Goal: the biaxial strain in the (100) plane at which the volume per atom of Y3Sc2AlN6 (Cm) reaches 12.884 Å³, within 0.020 Å³. Calculations use r2SCAN in VASP. Calculations can be done for -0.8, 0, +0.8 and +1.6 % and for no other settings.

Run 1, at 0 %: 12.693 Å³. The result is too low. From physics, stretching a crystal usually gives it more volume. That points to +1.6 % as the next setting. +1.6 % gives 12.934 Å³. The results at 0 % and +1.6 % lie on either side of the target. +0.8 % sits between them and gives 12.814 Å³. The target of 12.884 Å³ is not met by any setting. It lies between the results for +0.8 % and +1.6 %. Both miss the tolerance. +1.6 % gives the closest value, 12.934 Å³. Interpolation suggests about +1.27 %.